This part concerns Ca (fcc). Using PBEsol calculations in Quantum ESPRESSO, I search for the share of Ca replaced by Ag at which its mean nearest-neighbour distance is 3.06 Å, give or take 0.05 Å. Runs are possible only at 0, 25, 50, 75 and 100 %, so the answer has to come from these settings.

My first calculation was at 0 %. The result is 3.86 Å.

Since the first value, taken at one end of the available settings, was too high, the remaining candidates all lie on a single side. Next comes 50 %, and it gives 3.15 Å.

The direction was right, but the step was too short. The next run, further on at 100 %, gives 2.87 Å.

From a straight line through the two most recent points, the target should be near 66 %. Running at 75 %, the closest available setting, gives 3.03 Å.

With that, the target of 3.06 Å is met within the tolerance, after four runs in total.

The table below lists all the runs I have described so far, in the order I made them.

```
share replaced (%)  mean nearest-neighbour distance (Å)
0                                                  3.86
50                                                 3.15
100                                                2.87
75                                                 3.03
```